The question is: what strain along [001] under uniaxial stress brings the effective hole mass of Ca3Mn2O7 (Cmcm) to 2.249 mₑ, to within 0.005 mₑ? The calculations use PBE in Quantum ESPRESSO. Runs can be done at -3.6, -2.4, -1.2 and 0 %, and at no other setting.

The first setting tried is 0 %, which gives 2.324 mₑ. The result of the first run, made at the edge of the range of settings, was above the target. This leaves settings on one side only. Of these, -1.2 % is run next, with the result 2.286 mₑ.

A linear estimate from the last two runs puts the target near -2.4 %. We use the closest available setting, -2.4 %. It gives 2.247 mₑ. This is within the tolerance, so the search ends.